Goal: find the biaxial strain in the (110) plane at which the density of TiCdCu2S4 (I-42m) reaches 4.40 g/cm³, within 0.01 g/cm³. Calculated with PET-MAD-S 1.6 in UPET. We can compute at -2.25, -1.5, -0.75 and 0 % and at no other settings.

At 0 % the value is 4.31 g/cm³. −1.5 % is next, because stretching a crystal usually lowers its density and the value so far is too low. It gives 4.37 g/cm³. From a straight line through the last two results: about −2.25 %. Nearest setting, −2.25 %, gives 4.40 g/cm³. The result is within the tolerance. The search is finished after three runs.